A search through crystals of space group Cm for a given minimum direct gap

This search covers 11 crystals of space group Cm. The goal is a minimum direct gap of 0.909 eV, within 0.040 eV. Candidates are calculated one at a time with PBE+D3(BJ) in VASP 6.6.1.

For all candidates, the mean atomic mass is known in advance. It is listed below.

| candidate | mean atomic mass (u) |
|---|---|
| CaMgBr2Cl2 | 49.18 |
| Ta2PdBr3N3 | 83.34 |
| Ga5InTe6 | 102.42 |
| Ga5InS6 | 54.65 |
| Ga5InSe6 | 78.11 |
| Al6Se5S | 49.07 |
| Al2TeSe | 65.13 |
| HfSn2Se2S4 | 78.01 |
| AlGaIn4Se3S3 | 74.09 |
| GaInTeSe | 97.78 |
| Mo3Se5S | 79.42 |

Earlier results for crystals of space group Cm show a trend. Those with a higher mean atomic mass mostly have a smaller minimum direct gap. We use this to choose the next candidate.

We start with Al2TeSe. The result is 1.085 eV. This is too high. So we pick a crystal with a higher mean atomic mass: AlGaIn4Se3S3, with 74.09 u. It gives 1.419 eV. AlGaIn4Se3S3 did not behave as the rule of thumb predicts. Its result moved away from the target. The mean atomic mass is only a rough guide. We go on. We are above the target. Next is Ta2PdBr3N3, with a higher mean atomic mass of 83.34 u. Its result is 0.914 eV. The tolerance is met. We have found the crystal we were looking for.